The task is to find, among 9 crystals of space group Pmm2 that contain oxygen, a crystal with a density of 7.65 g/cm³ within 0.09 g/cm³. We calculate one candidate after another with PET-OMat-S, using UPET.

Each candidate comes with a known mean atomic mass, listed in the table below.

| candidate | mean atomic mass (u) |
|---|---|
| Zr2HfTiO8 | 44.7 |
| ZrHf2TiO8 | 52.0 |
| BaSrTi2O6 | 41.7 |
| BaSrTiPbO6 | 57.6 |
| ZrHf3O8 | 62.9 |
| TaNbO5 | 50.6 |
| FeRuBi2O6 | 67.1 |
| Li2AgAuPd2O4 | 59.6 |
| Hf2NbVO8 | 52.4 |

To choose the next candidate, I rely on earlier results for crystals of space group Pmm2 that contain oxygen: those with a higher mean atomic mass mostly have a higher density. For the first candidate, TaNbO5, we obtain 5.83 g/cm³. Because the result is too low, we move to a higher mean atomic mass and choose ZrHf3O8 (62.9 u). Its result is 9.22 g/cm³. A linear estimate from the last two results points to a mean atomic mass of about 57.2 u. BaSrTiPbO6 comes closest among those left, with 57.6 u, and gives 6.48 g/cm³. A straight line through the last two results places the target at a mean atomic mass of about 59.9 u. Of the remaining candidates, Li2AgAuPd2O4 comes closest (59.6 u), and it gives 7.68 g/cm³. This matches 7.65 g/cm³ within the tolerance, so the search ends here after four runs.